### Search over share of Ga replaced by Al for a target volume per atom of GaAs (wurtzite)

Target: a volume per atom of 23.66 Å³ (tolerance 0.01 Å³) for GaAs (wurtzite), to be reached by adjusting the share of Ga replaced by Al. Method MACE-MPA-0, code MACE 0.3.16. Runs are possible at 0, 25, 50, 75 and 100 % only.

The search begins at 100 %, which gives 23.51 Å³. Because the first run sat at the edge of the range and its value was too low, the search can only move in one direction. 75 % is next and yields 23.59 Å³. A linear estimate from the last two runs puts the target near 53 %. The next run is at 50 %, the closest setting available, and gives 23.64 Å³. Not yet far enough. The search continues to 25 %, where the result is 23.67 Å³. This is within the tolerance, and the search ends after four runs. For exactly 23.66 Å³, interpolation between the runs gives about 33.3 %.

The table lists every run above in the order of execution.

| share replaced (%) | volume per atom (Å³) |
|---|---|
| 100 | 23.51 |
| 75 | 23.59 |
| 50 | 23.64 |
| 25 | 23.67 |